I looked for a minimum optical phonon frequency of 81 cm⁻¹, within 6 cm⁻¹, among 11 crystals of space group P-4m2. Each candidate was calculated in turn, using LDA in VASP. From earlier calculations, the candidates have the following bulk moduli.

| candidate | bulk modulus (GPa) |
|---|---|
| Si3Ge | 90 |
| MgHgSe2 | 53 |
| GaInN2 | 170 |
| CdZnS2 | 76 |
| InAgSe2 | 61 |
| Hg2SeS | 62 |
| MgZnO2 | 145 |
| CdHgS2 | 67 |
| GaInP2 | 79 |
| GaInSb2 | 50 |
| B2AsN | 217 |

Earlier results for crystals of space group P-4m2 show that those with a higher bulk modulus mostly have a higher minimum optical phonon frequency. I used that to pick the next candidate. The first run was for B2AsN. It gave a minimum optical phonon frequency of 312 cm⁻¹. Too high. Next was CdZnS2, with a lower bulk modulus of 76 GPa. The result was 64 cm⁻¹. A straight line through the last two results puts the target at a bulk modulus of about 86 GPa. Of those left, Si3Ge comes nearest, at 90 GPa. It gave 119 cm⁻¹. From the last two results, a linear estimate suggests a bulk modulus of about 80 GPa. So I ran GaInP2, whose bulk modulus of 79 GPa is closest. That gave 80 cm⁻¹. That matches 81 cm⁻¹ within the tolerance. This is the one. It took four runs.